Among 13 crystals of three elements, the aim is to find one whose effective electron mass is 0.330 mₑ, within 0.050 mₑ. Each candidate is calculated in turn with PBE using VASP 6.6.1. Earlier calculations provide the band gap for all candidates, shown in the table.

```
candidate  structure  band gap (eV)
Li4AgCl5        Immm            2.8
HfGeO4            Pc            3.4
CdSn2O5         Cmcm            0.4
Ca3ZnO4         R-3m            3.0
NbPO5         P4/nmm            3.3
LuYO3           R-3c            3.6
WTeO6           I4/m            1.0
Al4As3P        P-43m            1.4
Na2V3Cl8        R-3m            1.3
Li8SnO6          R-3            3.8
GdScO3          Pmm2            1.5
AlGa7N8           Cm            2.0
Bi2SeO2       I4/mmm            0.4
```

The choice is guided by a trend seen in earlier results for crystals of three elements: those with a larger band gap mostly show a larger effective electron mass.

The calculation for NbPO5, the first candidate, gives 1.721 mₑ.

That is too high, so a crystal with a smaller band gap comes next: CdSn2O5, whose band gap is 0.4 eV. It gives 0.167 mₑ.

Too low, so WTeO6 is tried next, with a larger band gap of 1.0 eV. Its result is 0.318 mₑ.

Since the value is within the tolerance, this crystal is the answer, and no further crystals need to be checked.